## Selecting crystals of three elements by their mean nearest-neighbour distance

Calculations with PBE in VASP 6.6.1 were used to find which of 12 crystals of three elements has a mean nearest-neighbour distance of 1.634 Å, within 0.050 Å. We calculated one candidate at a time. The mean atomic mass of each candidate is already known and is listed below.

```
candidate,mean atomic mass (u)
AlCoNi (Cm),48.20
Zr5CuPb3 (P6_3/mcm),126.81
Al3Co2Ni (P-3m1),42.92
B3SbN2 (I-4m2),30.37
TiC3O8 (C2/m),17.66
HfTiC2 (Pmmn),62.59
Li7Au2N3 (R-3m),40.38
Ga3AlAs4 (R3m),66.98
SnPb3Se4 (Pm-3m),132.02
CoNiGe (P3m1),63.42
ScIn5N6 (Pmm2),58.59
Si3CO8 (C2/m),18.69
```

Among crystals of three elements, a higher mean atomic mass mostly goes with a larger mean nearest-neighbour distance, according to earlier results. We use this to guide the search. For the first candidate, ScIn5N6, the mean nearest-neighbour distance came out as 2.160 Å. With the result above the target, we turned to TiC3O8, whose mean atomic mass of 17.66 u is lower. It yielded 1.552 Å. Drawing a straight line through the last two results gives a mean atomic mass of about 23.18 u for the target. We chose Si3CO8, at 18.69 u, and obtained 1.654 Å. It is therefore the crystal that was looked for. The search required three runs.